### Finding the strain along [010] under uniaxial stress that gives TiAlBi2O6 (Amm2) a chosen volume per atom

This search looks for the strain along [010] under uniaxial stress at which the volume per atom of TiAlBi2O6 (Amm2) equals 12.42 Å³, to within 0.01 Å³. All runs are done with SevenNet-0 in SevenNet. The available settings are -2, -1, 0, +1 and +2 %, and no others can be run.

At -1 %, the first value is 12.31 Å³. So far the result is too low. It is known that stretching a crystal usually gives it more volume. This points to 0 % as the next setting, which gives 12.36 Å³. A linear estimate from the last two runs points to about +1.2 %. The closest setting on offer is +1 %. It gives 12.42 Å³. This is within the tolerance. The search is complete.